Aim: the strain along [0001] under uniaxial stress that brings the mean nearest-neighbour distance of GaInN2 (R3m) to 2.0088 Å, within 0.0010 Å. Method: PBEsol in Quantum ESPRESSO. The set of settings I can compute is fixed to -1.5, 0, +1.5 and +3 %, and no other setting can be checked.

Run 1 is at 0 %. It gives 1.9921 Å. So far the value is too low. It is known that stretching a crystal usually moves its atoms apart. I therefore choose +1.5 % as the next setting and obtain 1.9999 Å. Drawing a straight line through the last two runs puts the target at roughly +3.2 %. I take +3 %, the nearest available, and get 2.0086 Å. That meets the target of 2.0088 Å within the tolerance, and the search ends after three runs.